The search covers 11 films that contain oxygen. Sought: a work function of 2.7 eV within 0.1 eV, calculated with PBEsol in VASP, one candidate per run. Known mean nearest-neighbour distance per candidate, taken from previous calculations:

```
candidate	crystal structure	film	mean nearest-neighbour distance (Å)
SrCaCuO3(001)	–	12 Å, Sr at the surface	2.079
CuSnO2(100)	P4/nmm	7.6 Å	2.014
NiO2(110)	I4/m	6.7 Å	1.835
IrWO4(010)	Cmmm	13.4 Å	1.958
MnAsO3(11-20)	R3m	10.9 Å	1.853
Sm2SbO2(101)	I4/mmm	3.7 Å	2.383
Ti2CO(10-10)	R-3m	3.5 Å	1.973
IrSnO4(110)	I4_1md	6.9 Å	1.967
NbVO4(100)	P-42_1m	7.0 Å	1.885
LaO(110)	rock salt	10.8 Å	2.467
RuO2(100)	P4_2/mnm	4.5 Å	1.888
```

The choice of candidate relies on earlier results for films that contain oxygen, in which a larger mean nearest-neighbour distance mostly came with a smaller work function.

1. Starting with IrSnO4(110), the work function comes out as 6.3 eV.
2. The result is too high. The next candidate is LaO(110), with a larger mean nearest-neighbour distance of 2.467 Å. It gives 2.7 eV.

That matches the target within tolerance. The search ends with this crystal.